# Finding the strain along [1-100] under uniaxial stress that gives Sn4Se3S5 (R3m) a target band gap

For Sn4Se3S5 (R3m), we search for the strain along [1-100] under uniaxial stress that gives a band gap of 0.908 eV within 0.008 eV, using r2SCAN in VASP. The data set contains runs at -2.25, -1.5, -0.75 and 0 % only.

The search begins at -1.5 %, which gives 0.857 eV. The value lies below the target. A single run cannot tell the direction, so we try 0 % next and obtain 0.960 eV. A linear estimate from the last two runs puts the target near -0.76 %. We run at -0.75 %, the closest setting available, and obtain 0.911 eV. This value falls within the tolerance of the target, so the search ends here after three runs.